Which biaxial strain in its plane gives the target mean nearest-neighbour distance in In2PBr (single layer)

Which biaxial strain in its plane gives In2PBr (single layer) a mean nearest-neighbour distance of 2.6683 Å, within 0.0010 Å? This is found by calculation, with PET-MAD-S 1.6+D3(BJ) in UPET 0.3.1. The choice is restricted to -1.2, 0, +1.2 and +2.4 %.

The first run, at 0 %, gives 2.6600 Å.

So far the result is too low. It is known that stretching a crystal usually moves its atoms apart. The search therefore moves to +2.4 %, which gives 2.6756 Å.

Drawing a straight line through the last two results puts the target near +1.3 %. At +1.2 %, the nearest available, the value is 2.6678 Å.

That is within the tolerance, so the search ends here.